# A target minimum direct gap among films with (110) faces that contain arsenic

The search covers 12 films with (110) faces that contain arsenic and seeks a minimum direct gap of 1.17 eV, within 0.05 eV. Each step is one PBE calculation in the unnamed code.

From earlier calculations, the candidates have the following mean nearest-neighbour distances:

\begin{tabular}{lrrr}
\hline
candidate & crystal structure & film & mean nearest-neighbour distance (Å) \\
\hline
Ga2SbAs(110) & – & 9 Å, As at the surface & 2.5461 \\
BAs(110) & zinc blende & 8.5 Å & 2.0443 \\
In2AsP(110) & I-42d & 12.9 Å & 2.5898 \\
Mg2As2O7(110) & C2/m & 10.4 Å & 1.7646 \\
InAs(110) & zinc blende & 10.9 Å & 2.6632 \\
Ga5Sb3As2(110) & – & 11 Å, As at the surface & 2.5894 \\
In3SbAs2(110) & – & 13 Å, Sb at the surface & 2.6805 \\
Al2AsP(110) & – & 8 Å, As at the surface & 2.3743 \\
GaAs(110) & zinc blende & 8.1 Å & 2.4677 \\
In3As2P(110) & – & 13 Å, P at the surface & 2.6219 \\
B7As2P5(110) & – & 11 Å, As at the surface & 1.9473 \\
AlAs(110) & zinc blende & 16.2 Å & 2.4657 \\
\hline
\end{tabular}

Earlier results for films with (110) faces that contain arsenic show that those with a larger mean nearest-neighbour distance mostly have a smaller minimum direct gap. This guides the choice.

1. The first candidate is BAs(110). Its minimum direct gap comes out as 1.31 eV.
2. The value exceeds the target, so the choice moves to a larger mean nearest-neighbour distance. Al2AsP(110) (2.3743 Å) gives 1.66 eV.
3. Al2AsP(110) moved the result away from the target, against the rule of thumb. So mean nearest-neighbour distance is not all that counts. The search continues. To lower the result, the next crystal has a larger mean nearest-neighbour distance: Ga2SbAs(110), 2.5461 Å, giving 0.71 eV.
4. Linear estimate from the last two results: mean nearest-neighbour distance about 2.4629 Å. The nearest remaining candidate, AlAs(110) at 2.4657 Å, gives 1.60 eV.
5. A linear estimate puts the target at a mean nearest-neighbour distance of about 2.5045 Å. GaAs(110), at 2.4677 Å, is the nearest remaining candidate and gives 1.16 eV.

This matches the target of 1.17 eV, so this crystal is the one sought. The search ends after five runs.